### Finding the pressure at which TaNb3C4 (C2/m) reaches a target lattice parameter a

The task is to find the pressure at which TaNb3C4 (C2/m) has a lattice parameter a of 10.382 Å, to within 0.002 Å. Each run uses PBEsol in VASP. Runs can only be done at 0, 1.5, 3 and 4.5 GPa. Nothing in between is available.

We start at 1.5 GPa and obtain 10.414 Å. The value so far is too high. Since pressure usually shortens the lattice parameters, the next run moves to 3 GPa, which gives 10.399 Å. A straight line through the last two runs reaches the target at about 4.7 GPa. The nearest available setting is 4.5 GPa, which gives 10.383 Å. That is close enough to the target of 10.382 Å, so the search stops here after three runs.